For RbKAl2Ge2O8 (P3), the biaxial strain in the (0001) plane is varied until the mean nearest-neighbour distance is 1.9350 Å within 0.0006 Å. Each run is a PBEsol calculation in VASP. Calculations are available at 0, +1, +2 and +3 % and at no other settings.

The first run, at 0 %, gives 1.9310 Å. Stretching a crystal usually moves its atoms apart. With the current value too low, that points to +1 %, which gives 1.9349 Å. This is within the tolerance, so the search ends.